Here we search for the pressure that gives SrNi2Ge2 (I4/mmm) a density of 6.8 g/cm³, to within 0.1 g/cm³. The calculations are done with PBE, using VASP. To answer this, we work with a short list of settings: 0, 3, 6 and 9 GPa. No other settings can be used for the runs.

The search starts at 0 GPa, where the result is 6.4 g/cm³.

The value so far is too low. We know that pressure raises the density, so the next setting should lie on the side this points to. We try 6 GPa, which gives 6.8 g/cm³.

We have reached 6.8 g/cm³ within the tolerance, and the search ends here.